You want to know what strain along [0001] under uniaxial stress brings the volume per atom of ScAlGaInO6 (R3) to 10.77 Å³, give or take 0.02 Å³. I find out with MACE-MPA-0 in MACE. I can run the calculations at -3, -1.5, 0, +1.5 and +3 % and at no other settings.

I start at 0 % and get 10.91 Å³. At this point the result is too high, and stretching a crystal usually gives it more volume. That points to -1.5 %, and the run there gives 10.82 Å³.

From the last two runs, a linear estimate gives about -2.3 %. The nearest available setting is -3 %, and there I get 10.74 Å³. Although 10.77 Å³ falls between the results for the neighbouring settings -3 % and -1.5 %, neither of them comes within the tolerance, so the search ends without a match. Of the two, -3 % comes closest with 10.74 Å³, and interpolating linearly between them puts the target near -2.4 %.